Finding a target Fermi velocity among crystals of space group P3m1

Goal: among 9 crystals of space group P3m1, one with a Fermi velocity of 9.6 ×10⁵ m/s, within 0.2 ×10⁵ m/s. I run PBE in CP2K 2026.2 on the candidates one after the other. The structures are not relaxed at this level. I took them from a PBEsol relaxation done beforehand. Candidates with their mean atomic mass, known in advance:

<table>
<tr><th>candidate</th><th>mean atomic mass (u)</th></tr>
<tr><td>GeSnPbC</td><td>102.64</td></tr>
<tr><td>ZnHgSeO</td><td>90.23</td></tr>
<tr><td>ZnCoSO</td><td>43.09</td></tr>
<tr><td>ZrHfCN</td><td>73.93</td></tr>
<tr><td>NbMoSiC</td><td>57.24</td></tr>
<tr><td>InCuAu2</td><td>143.08</td></tr>
<tr><td>NiCuRu</td><td>74.44</td></tr>
<tr><td>Al2CuAg</td><td>56.34</td></tr>
<tr><td>Ni2SO</td><td>41.36</td></tr>
</table>

Among crystals of space group P3m1, a higher mean atomic mass has mostly gone with a higher Fermi velocity in earlier results, so I let that guide the choice.

Candidate 1 is NiCuRu. Result: 3.1 ×10⁵ m/s. Too low. I moved to InCuAu2, whose mean atomic mass is higher (143.08 u), and got 9.7 ×10⁵ m/s. That matches 9.6 ×10⁵ m/s within tolerance, so I have my crystal.